### Selection from films that contain germanium by surface energy

To identify which of 12 films that contain germanium has a surface energy of 1.09 J/m², within 0.04 J/m², candidates are calculated singly with SevenNet-0+D3(BJ) in SevenNet.

Previously calculated values of mean nearest-neighbour distance are as follows.

\begin{tabular}{lrrr}
\hline
candidate & crystal structure & film & mean nearest-neighbour distance (Å) \\
\hline
SiGe2Pb3C6(10-10) & P31m & 15.6 Å & 2.0261 \\
HfGeO4(100) & Cmmm & 9.8 Å & 1.9153 \\
TiGeO4(010) & Cmmm & 6.4 Å & 1.8542 \\
Ca4SiGe(101) & P4/mmm & 4.1 Å & 3.0598 \\
Mg6SiGe2(100) & Immm & 6.8 Å & 2.7144 \\
ZrGeO4(010) & Cmmm & 6.8 Å & 1.9200 \\
GeSnO4(100) & P-42\_1m & 6.9 Å & 1.9051 \\
SiGeN2O(100) & P2\_1 & 4.8 Å & 1.6633 \\
LiGeBO4(100) & I-4 & 9.0 Å & 1.5781 \\
Al2SiGeO7(010) & Cm & 3.9 Å & 1.7684 \\
SiGeO4(001) & P2\_1/c & 4.7 Å & 1.6577 \\
GeO2(0001) & P3\_221 & 9.5 Å & 1.7498 \\
\hline
\end{tabular}

As a guide, earlier data on films that contain germanium show that the surface energy is mostly lower for those whose mean nearest-neighbour distance is larger.

The calculation for LiGeBO4(100), chosen first, gives a surface energy of 1.65 J/m². Since the value exceeds the target, a crystal with a larger mean nearest-neighbour distance is chosen next. This is SiGe2Pb3C6(10-10), at 2.0261 Å, which gives 0.83 J/m². Drawing a straight line through the two latest results gives a mean nearest-neighbour distance of roughly 1.8841 Å. Among the candidates left, GeSnO4(100) (1.9051 Å) is closest and gives 1.18 J/m². The linear estimate from the last two results is a mean nearest-neighbour distance of about 1.9362 Å. ZrGeO4(010), with 1.9200 Å, is the nearest remaining candidate. Its result is 1.08 J/m². This matches the target within the tolerance, so this crystal is the one sought.